BN (zinc blende): finding the strain along [110] under uniaxial stress that gives the wanted density

At what strain along [110] under uniaxial stress does the density of BN (zinc blende) come to 3.60 g/cm³ within 0.01 g/cm³? I determined this with PBE+D3(BJ) calculations in VASP. The available runs cover -3, -2, -1 and 0 % and nothing in between.

Starting at 0 %, I obtain 3.51 g/cm³.
With the value too low, I used what is known from physics: stretching a crystal usually lowers its density. That pointed me to -1 %, and the run gave 3.54 g/cm³.
The linear estimate from the last two points is -3.0 %. I take -3 % as the nearest available setting. It gives 3.60 g/cm³.
This lies close enough to the target of 3.60 g/cm³, and I stopped after three runs.